# Finding the pressure for a target volume per atom in NbN (WC type)

The goal is a volume per atom of 10.76 Å³ for NbN (WC type), within 0.01 Å³. The setting varied is the pressure. Calculations use r2SCAN in the unnamed plane-wave code. Calculations are restricted to the settings 0, 1.5, 3 and 4.5 GPa.

The first run is at 0 GPa. It gives 10.86 Å³.

The value so far is too high. Since pressure lowers the volume per atom, the next setting is taken from the side this points to. That setting is 3 GPa. It gives 10.76 Å³.

This value lies within the tolerance. The search is complete after two runs.